### A wanted volume per atom for TbCuAs2 (P4/nmm), reached by changing the biaxial strain in the (001) plane

Search over biaxial strain in the (001) plane for TbCuAs2 (P4/nmm). Target volume per atom: 18.97 Å³ within 0.02 Å³. Each run is an r2SCAN calculation in the unnamed code. The choice is limited to -0.75, 0, +0.75 and +1.5 %. Runs at other settings are not possible.

First setting 0 %. The value comes out as 18.66 Å³. Current value: too low. Since stretching a crystal usually gives it more volume, the search moves toward +0.75 %. The run at +0.75 % gives 18.82 Å³.

A straight line through the last two runs reaches the target at about +1.45 %. The nearest available setting is +1.5 %. It gives 18.97 Å³. The target was 18.97 Å³. This result is within the tolerance. No further runs are needed.

All runs are listed below in the order they were made.

```
strain (%)  volume per atom (Å³)
0                          18.66
0.75                       18.82
1.5                        18.97
```